# Effective hole mass across crystals that contain boron: finding a crystal with a set value

We are given 9 crystals that contain boron and need one with an effective hole mass of 0.199 mₑ, to within 0.020 mₑ. Candidates are calculated one by one using WC in SIESTA. Structural relaxation was not part of these runs: it had been done before with r2SCAN. For each candidate, the band gap from earlier calculations is listed here.

| candidate | band gap (eV) |
|---|---|
| B3SbAs2 (Imm2) | 0.901 |
| Al5BN6 (R3) | 4.554 |
| B3As2P (Imm2) | 1.154 |
| Sc5BN6 (R32) | 1.598 |
| Al2BN3 (P3m1) | 4.354 |
| Al2InB3SbAs5 (Cm) | 0.466 |
| Al2InB3As6 (Cm) | 0.312 |
| Sc2BN3 (P3m1) | 1.779 |
| Al3GaB2N6 (P3m1) | 3.743 |

Here we rely on earlier results for crystals that contain boron, in which a larger band gap mostly goes together with a larger effective hole mass. A first calculation on Al2BN3 returns 0.813 mₑ. To bring the value down, Sc5BN6 is calculated (band gap 1.598 eV, smaller): 0.687 mₑ. Too high, then. Next is Al2InB3SbAs5, whose band gap of 0.466 eV is smaller, and it yields 0.200 mₑ. That result matches the target of 0.199 mₑ, and the search stops after three runs.